This section searches 9 crystals that contain selenium for an effective hole mass of 0.10 mₑ, with a tolerance of 0.02 mₑ. Each candidate is calculated in turn with PBE+D3(BJ) using CP2K 2026.2.

The band gap of the candidates, as obtained in earlier calculations, is summarised in the following table.

| candidate | structure | band gap (eV) |
|---|---|---|
| MgZn5Te3Se3 | P3m1 | 0.66 |
| ZnSnSe2 | R3m | 0.43 |
| Ca6SeSO4 | P-3m1 | 1.19 |
| GeSnSe2S2 | C2 | 1.35 |
| Zn3CdTe2Se2 | Cmm2 | 0.76 |
| GeSnSe3S | P1 | 1.17 |
| Li3PSe2S2 | Fmm2 | 2.20 |
| GaInSeS | P3m1 | 0.54 |
| GaIn3Se4 | Cm | 0.30 |

The choice of candidates is guided by earlier results for crystals that contain selenium, in which a larger band gap mostly coincides with a larger effective hole mass. The search starts with GaInSeS, whose effective hole mass comes out as 0.20 mₑ. The result lies above the target. The search therefore moves to GaIn3Se4, whose band gap is smaller at 0.30 eV, and obtains 0.11 mₑ. The crystal therefore meets the requirement, and no further candidate is examined.